Target: a Debye temperature of 327.73 K, within 10.00 K, from a pool of 11 crystals that contain phosphorus. Each run covers one candidate, using PBE in VASP 6.6.1.

Known values of mean atomic mass for all candidates:

```json
[
  {"candidate": "Al4SbAsP2 (Amm2)", "mean atomic mass (u)": 46},
  {"candidate": "AlIn3SbP3 (Amm2)", "mean atomic mass (u)": 73},
  {"candidate": "Al5GaAs3P3 (Pmm2)", "mean atomic mass (u)": 44},
  {"candidate": "In3AsP2 (I-4m2)", "mean atomic mass (u)": 80},
  {"candidate": "AlGaPN (P222_1)", "mean atomic mass (u)": 35},
  {"candidate": "In3Sb2P (I-4m2)", "mean atomic mass (u)": 103},
  {"candidate": "Al4As3P (Pmm2)", "mean atomic mass (u)": 45},
  {"candidate": "AlGaInP3 (P3m1)", "mean atomic mass (u)": 51},
  {"candidate": "AlP (R-3m)", "mean atomic mass (u)": 29},
  {"candidate": "Ga3BP4 (P-43m)", "mean atomic mass (u)": 43},
  {"candidate": "Al2GaAsP2 (Imm2)", "mean atomic mass (u)": 43}
]
```

Guiding the search is a trend seen earlier in crystals that contain phosphorus, whose members with a higher mean atomic mass mostly show a lower Debye temperature.

1. First up is Ga3BP4: 502.21 K.
2. Above target, so we choose a higher mean atomic mass. In3AsP2 (80 u) gives 268.12 K.
3. A straight line through the last two results puts the target at a mean atomic mass of about 71 u. Of the candidates left, AlIn3SbP3 comes nearest with 73 u, and it gives 285.41 K.
4. A linear estimate based on the last two results gives a mean atomic mass of about 56 u. Of the remaining crystals, AlGaInP3 is closest at 51 u, and its result is 390.57 K.

Of all the crystals tried in four runs, AlIn3SbP3 came closest, at 285.41 K. The results and the rule guiding the search point to a mean atomic mass between 51 u and 73 u for the wanted crystal, yet no untried candidate lies in that window, so the search stops without a match.